**Maximum zone-centre phonon frequency without LO shift across crystals of space group Imm2 that contain sulfur: finding a suitable candidate**

We look among 12 crystals of space group Imm2 that contain sulfur for one with a maximum zone-centre phonon frequency without LO shift of 268.91 cm⁻¹, to within 10.00 cm⁻¹. Each candidate is calculated separately with PET-OMat-S+D3(BJ) in UPET 0.3.1. For each candidate we already have the mean nearest-neighbour distance from previous calculations, as listed here:

| candidate | mean nearest-neighbour distance (Å) |
|---|---|
| CsInP2S6 | 2.292 |
| Hg5TeSeS3 | 2.621 |
| VReMo2S8 | 2.371 |
| Cd5TeSeS3 | 2.598 |
| Mg5TeSeS3 | 2.503 |
| Cd2HgTe2S | 2.701 |
| Zn2HgSe2S | 2.439 |
| Zn2BeSe2S | 2.294 |
| W2TeS3 | 2.459 |
| ZnHg4Se3S2 | 2.506 |
| Zn5Te2SeS2 | 2.458 |
| WMo3S8 | 2.399 |

Among crystals of space group Imm2 that contain sulfur, a larger mean nearest-neighbour distance has mostly gone with a lower maximum zone-centre phonon frequency without LO shift in earlier results, and this guides which candidate to try next. Run 1: Zn5Te2SeS2, giving 293.89 cm⁻¹. That is above the target, so the next candidate should have a larger mean nearest-neighbour distance: Mg5TeSeS3, whose mean nearest-neighbour distance is 2.503 Å. It gives 377.08 cm⁻¹. The result for Mg5TeSeS3 moved away from the target, against the rule of thumb, so mean nearest-neighbour distance is not all that counts. The search continues. Since the value is too high, the next choice is Hg5TeSeS3, whose mean nearest-neighbour distance of 2.621 Å is larger. It yields 247.23 cm⁻¹. The last two results, joined by a straight line, indicate a mean nearest-neighbour distance of about 2.601 Å. The next candidate is therefore Cd5TeSeS3, whose mean nearest-neighbour distance of 2.598 Å is closest, and the calculation gives 270.21 cm⁻¹. That meets the requirement, and this crystal is the one the search was after. The search took four runs.